There are 13 crystals that contain nickel to choose from. The aim is a Young's modulus of 281.0 GPa, within 8.0 GPa. Candidates are calculated one after the other with MACE-MPA-0 in MACE. We begin with known results. Earlier calculations provide the volume per atom of each candidate, as listed below.

| candidate | volume per atom (Å³) |
|---|---|
| NiAs2 (fluorite) | 17.12 |
| ZrCoNiSi2 (I-4m2) | 13.64 |
| Al2CoNi2 (I4/mmm) | 11.59 |
| KNi2Sb2P2 (Immm) | 22.96 |
| MnFeNiPt (Pmmm) | 13.11 |
| Ti3Co2Ni2Si5 (Pmm2) | 14.14 |
| CoNi2Cu4Pt (P4/mmm) | 12.13 |
| NiPdGe (P3m1) | 14.31 |
| CoNiB (Fmmm) | 8.68 |
| Ti2NiIrSi2 (Pmn2_1) | 14.05 |
| Nb3Co3Ni5 (Cm) | 12.66 |
| MnNi2Sb (Heusler) | 14.11 |
| Fe14CoNi (Cmmm) | 11.83 |

Earlier results suggest a rule that holds for crystals that contain nickel. Where the volume per atom is larger, the Young's modulus is mostly lower. We follow this rule in choosing candidates. The search starts with Fe14CoNi, which gives 242.3 GPa. This is too low. The next candidate should have a smaller volume per atom. We take Al2CoNi2, with a volume per atom of 11.59 Å³. It gives 197.3 GPa. Against expectation, Al2CoNi2 moved away from the target. The volume per atom is a useful guide, but not a complete one. We proceed. Since the value is too low, the next candidate is CoNiB, with a smaller volume per atom of 8.68 Å³. Its result is 281.7 GPa. This is the crystal we were looking for.